# Dependence of the volume per atom of Ga2InBAs4 (Pm) on biaxial strain in the (001) plane

Calculations with r2SCAN in VASP 6.6.1 serve to find the biaxial strain in the (001) plane that brings the volume per atom of Ga2InBAs4 (Pm) to 22.84 Å³, to within 0.06 Å³. Calculations are available only at 0, +1.2, +2.4 and +3.6 %, so the answer must be chosen from these settings.

The first run, at 0 %, gives 21.66 Å³. It is known that stretching a crystal usually gives it more volume. The present value is too low, so the search moves to +1.2 % and obtains 22.05 Å³. The last two points, joined by a straight line, meet the target at roughly +3.6 %. The closest available setting is +3.6 %, with a result of 22.83 Å³. The result is within the tolerance, which ends the search after three runs.